This section determines the biaxial strain in the (001) plane at which Na2CoSnO4 (C2/m) attains a strain normal to the plane of −0.6 %, within 0.1 %, using PBE calculations carried out in the unnamed plane-wave code. Calculations are available at -2, -1, +1 and +2 % and at no other settings.

We begin at +2 %, where the calculation yields −1.2 %. With the current result too low, the next step follows from the fact that a crystal that is stretched in a plane usually gets thinner across it. That step is +1 %, and its value is −0.6 %. This lies within the tolerance of the target, and the search ends after two runs.